Ti (P6/mmm) and pressure: a step-by-step search for a wanted volume per atom

The task is to find the pressure at which Ti (P6/mmm) has a volume per atom of 16.799 Å³, give or take 0.050 Å³. We use PBE in GPAW and try one setting after another. Only 0, 2, 4 and 8 GPa are available as settings for the runs, and any answer must be chosen from among them.

A first run at 0 GPa gives us 17.101 Å³. Since the result so far is too high and since pressure lowers the volume per atom, the sensible next step is 2 GPa. Running it gives 16.811 Å³. The result lies within the tolerance, which means the search is finished. Reaching 16.799 Å³ took two runs.